**Si3C5 (P-43m): band gap as controlled by biaxial strain in the (001) plane**

The aim is to find the biaxial strain in the (001) plane at which Si3C5 (P-43m) has a band gap of 1.12 eV (tolerance 0.01 eV). Calculations were run with PBE in VASP 6.6.1. The available settings are limited to -2.25, -1.5, -0.75 and 0 %.

Run 1 is at −0.75 % and gives 1.29 eV. As the result exceeds the target and one run cannot indicate the way to go, a further calculation is done at 0 %, with a result of 1.38 eV. Drawing a straight line through the last two results puts the target near −2.17 %. At −2.25 %, the nearest setting available, the value is 1.12 eV. The result falls within the tolerance, which completes the search.